Calculations with RPBE in VASP 6.6.1 were made for one candidate after another, to find among 10 films that contain oxygen one with an electron affinity of 2.979 eV within 0.100 eV. The geometries used here came from an earlier relaxation with PBEsol.

The following table gives the band gap of the candidates, as found in earlier calculations.

```json
[
  {"candidate": "ZrHfO4(110)", "crystal structure": "I4_1/a", "film": "5.4 Å", "band gap (eV)": 2.90},
  {"candidate": "PtGeO3(010)", "crystal structure": "Cc", "film": "17.6 Å", "band gap (eV)": 0.45},
  {"candidate": "ScAlO3(11-20)", "crystal structure": "R3c", "film": "5.1 Å", "band gap (eV)": 3.75},
  {"candidate": "Nb2O5(010)", "crystal structure": "Pmmn", "film": "12.9 Å", "band gap (eV)": 1.28},
  {"candidate": "Ti5Se2O8(001)", "crystal structure": "–", "film": "12 Å, Se at the surface", "band gap (eV)": 0.50},
  {"candidate": "Ta2O5(010)", "crystal structure": "Cmmm", "film": "6.5 Å", "band gap (eV)": 2.01},
  {"candidate": "SiGeO4(001)", "crystal structure": "P2_1", "film": "14.0 Å", "band gap (eV)": 2.78},
  {"candidate": "TiGe2O6(001)", "crystal structure": "C2", "film": "17.3 Å", "band gap (eV)": 3.68},
  {"candidate": "Ba2LaTaO6(010)", "crystal structure": "C2/m", "film": "12.1 Å", "band gap (eV)": 2.32},
  {"candidate": "AlCuO2(11-20)", "crystal structure": "P6_3/mmc", "film": "7.1 Å", "band gap (eV)": 1.58}
]
```

For films that contain oxygen, earlier results showed that the electron affinity was mostly smaller where the band gap was larger. The search made use of this.

The search started with SiGeO4(001), for which the result was 5.140 eV. This was too high, so a crystal with a larger band gap came next: ScAlO3(11-20), with 3.75 eV. It gave 2.545 eV. From the last two results, a straight line gave a band gap of roughly 3.59 eV for the target. TiGe2O6(001), with 3.68 eV, was nearest among those left and gave 4.517 eV. After three runs, the search was closed with no crystal found. The guiding rule and the earlier results placed the band gap of the wanted crystal between 3.68 eV and 3.75 eV. No candidate left to try lay in this interval. The nearest value obtained was 2.545 eV, for ScAlO3(11-20).